Which of 14 crystals of four elements has a mean nearest-neighbour distance of 2.54 Å, within 0.04 Å? The mean nearest-neighbour distance is calculated with r2SCAN in VASP 6.6.1, one candidate at a time.

Each candidate is listed with its mean atomic mass, which is known beforehand.

\begin{tabular}{lr}
\hline
candidate & mean atomic mass (u) \\
\hline
BaZnGeSb2 (P-6m2) & 104 \\
Sc2GaIn2N5 (R-3m) & 46 \\
Al4SbAsP2 (P-42m) & 46 \\
Y2Tl2S3O (Pm) & 87 \\
InCuSi2O6 (R3) & 33 \\
La2ScAl3O9 (Cmmm) & 37 \\
Ba2ZrPbO6 (P4/mmm) & 67 \\
Mg3Zn3Te5S (P3m1) & 78 \\
KTa2AgS6 (Cmmm) & 70 \\
LuScSi2O7 (C2/c) & 35 \\
AlIn3Sb3P (Amm2) & 96 \\
BaCaZr2O6 (Cmmm) & 46 \\
Zr2TiMoN2 (Amm2) & 59 \\
CsAg2Br2Cl (Ama2) & 91 \\
\hline
\end{tabular}

In earlier results for crystals of four elements, the mean atomic mass and the mean nearest-neighbour distance mostly rise together: a higher mean atomic mass is accompanied by a larger mean nearest-neighbour distance. The choice of candidates follows this trend.

The first crystal calculated is Sc2GaIn2N5, with a mean nearest-neighbour distance of 2.25 Å.

As the value lies below the target, Ba2ZrPbO6 is selected, having a higher mean atomic mass of 67 u. It gives 2.28 Å.

Since the result is too low, a higher mean atomic mass is required. The candidate Y2Tl2S3O (87 u) gives 2.62 Å.

A straight line through the last two results puts the target at a mean atomic mass of about 82 u. Of the remaining candidates, Mg3Zn3Te5S comes nearest (78 u) and gives 2.62 Å.

Too high a value calls for a lower mean atomic mass, and KTa2AgS6, with 70 u, is calculated next, yielding 2.52 Å.

The crystal looked for is thus identified, its result matching the target of 2.54 Å.